Searching crystals that contain vanadium for a target quasiparticle mass enhancement

The target is a quasiparticle mass enhancement of 1.39, within 0.03. There are 13 crystals that contain vanadium to choose from. Candidates are calculated one by one, using PBEsol+DMFT in w2dynamics 1.1.5 on the bands of Quantum ESPRESSO 7.5. These calculations used fixed structures. They had been relaxed earlier with PBEsol. The DMFT results are for the paramagnetic state at 600 K.

For each candidate, the maximum lasting d-shell moment has already been calculated. The values are collected below.

```
candidate	max. lasting moment of a d shell (μB)
TaV3C4 (Pm-3m)	0.121
NbV3 (P4/mmm)	0.423
Zr2HfVS8 (C222)	1.057
VCu2 (Immm)	0.568
VFe3 (Cu3Au type)	0.645
TiVO4 (Pmn2_1)	0.772
NbVN2 (P3m1)	0.298
VS2 (rutile)	0.403
V2Zn3Al3 (C222)	1.157
V2SiGe (Pmc2_1)	0.609
VGaCo2 (Pm-3m)	0.460
V3N (P-6m2)	0.381
NbV3C4 (Pm-3m)	0.159
```

For crystals that contain vanadium, earlier results link two properties. When the maximum lasting d-shell moment is larger, the quasiparticle mass enhancement is mostly larger. The search follows this trend.

The first calculation is for Zr2HfVS8. It gives a quasiparticle mass enhancement of 1.82. The result is above the target. A crystal with a smaller maximum lasting d-shell moment is needed. VFe3 has a maximum lasting d-shell moment of 0.645 μB, and it gives 1.88. VFe3 shows the limits of the guide. Its result is further from the target. The maximum lasting d-shell moment does not explain everything. The search goes on. Since the value exceeded the target, TaV3C4 was chosen for its smaller maximum lasting d-shell moment of 0.121 μB. Its result was 1.19. A straight line through the last two results puts the target at a maximum lasting d-shell moment of about 0.273 μB. Among the crystals left, NbVN2 comes nearest, at 0.298 μB. It gives 1.30. The last two results define a straight line. That line meets the target at a maximum lasting d-shell moment near 0.443 μB. So VGaCo2 is next, at 0.460 μB. It yields 1.69. A linear estimate from the last two results gives a maximum lasting d-shell moment of about 0.335 μB. V3N is nearest among those left. Its maximum lasting d-shell moment is 0.381 μB, and it gives 1.37. This is the crystal we were looking for.